Required strain along [11-20] under uniaxial stress for a target volume per atom in SnS2 (P6_3mc)

This memo tracks a search on SnS2 (P6_3mc). The strain along [11-20] under uniaxial stress is varied until the volume per atom is 23.001 Å³ within 0.020 Å³. All runs use rev-vdW-DF2 in Quantum ESPRESSO 7.5. We can run at -2, -1, 0, +1 and +2 % and at no other setting.

First run, at 0 %: 23.223 Å³.

Current result: too high. From physics, stretching a crystal usually gives it more volume. So the search moves to -2 %. Result: 23.007 Å³. This falls within the tolerance, and the search is done.